Target minimum direct gap of SiO2 (C222_1): scan over biaxial strain in the (001) plane

The minimum direct gap of SiO2 (C222_1) was to be brought to 7.56 eV, within 0.01 eV, by choice of the biaxial strain in the (001) plane. The runs used HSE06@PBE in GPAW 26.7.0. Before these calculations, the structures had been relaxed with r2SCAN. Runs were possible only at the following settings: -2, -1, 0, +1 and +2 %.

At 0 %, the first run gave 7.52 eV. The result fell short of the target, but a single run gave no direction. A second run at -2 % gave 7.62 eV. A straight line through the last two runs reached the target at about -0.8 %. The nearest setting available, -1 %, gave 7.56 eV. That met the target of 7.56 eV within the tolerance, so the search stopped.